A search among crystals of space group P3m1 for a chosen shear modulus

Using SevenNet-l3i5 in SevenNet, we calculate the shear modulus of 15 crystals of space group P3m1 one by one until a value of 51 GPa, within 3 GPa, is found.

For each candidate, the mean nearest-neighbour distance is already known from earlier calculations, and we list it below.

| candidate | mean nearest-neighbour distance (Å) |
|---|---|
| TiMo2SiC4 | 1.9511 |
| MgSnN2 | 2.0716 |
| MgSiN2 | 1.7936 |
| SrMg2CO | 2.2682 |
| Al7Co4Ni3 | 2.4407 |
| TiWC | 2.1095 |
| GaB2As3 | 2.1332 |
| CdSnN2 | 2.1197 |
| HfSi7C8 | 1.9107 |
| Mg4TiSiO8 | 1.8347 |
| MgGeN2 | 1.8907 |
| Zn2Hg2SeS3 | 2.4582 |
| Ti2Co2NiSi4 | 2.3513 |
| Fe3Co10Pt | 2.4380 |
| AlInBiP | 2.5415 |

Earlier results for crystals of space group P3m1 show that those with a larger mean nearest-neighbour distance mostly have a lower shear modulus. We use this to guide the choice among the candidates. The search opens with MgGeN2, which gives 65 GPa. The result lies above the target, and we therefore turn to a crystal with a larger mean nearest-neighbour distance: MgSnN2, whose mean nearest-neighbour distance is 2.0716 Å. It gives 52 GPa. This value lies within the tolerance of the target, so this crystal is the one we were looking for.